We search 10 films with (100) faces for an ionisation energy of 4.84 eV, allowing 0.08 eV either way. One candidate at a time, the ionisation energy is calculated with PBEsol in GPAW. The atomic positions and cell shapes were relaxed in advance, using LDA. For each candidate, the band gap is already known from earlier calculations. The values are collected in the following table.

```
candidate       crystal structure    film  band gap (eV)
Sc2SeS2(100)                I-4m2   7.6 Å          0.438
Si2GeC(100)                Pmn2_1  10.1 Å          0.285
ZrTiO4(100)                 I-4m2   7.7 Å          2.915
GaInSb2(100)               Pmn2_1   8.8 Å          0.975
GaTlSe2(100)               I4/mcm  11.7 Å          0.508
Li2HfO3(100)                 C2/m  18.7 Å          3.991
YBiTeO2(100)                 I4mm   7.8 Å          1.292
GaCu2BSe4(100)                I-4  13.3 Å          0.281
TiO2(100)                    C2/m  17.3 Å          2.741
PbClF(100)                 P4/nmm  10.0 Å          3.367
```

Earlier results for films with (100) faces show that those with a larger band gap mostly have a higher ionisation energy as well. We use this to guide the choice among the candidates.

Starting with PbClF(100), we find an ionisation energy of 6.23 eV. The value lies above the target, so we turn to GaInSb2(100), whose band gap of 0.975 eV is smaller. It comes out at 4.82 eV. That makes this crystal the one we wanted, and the search is done.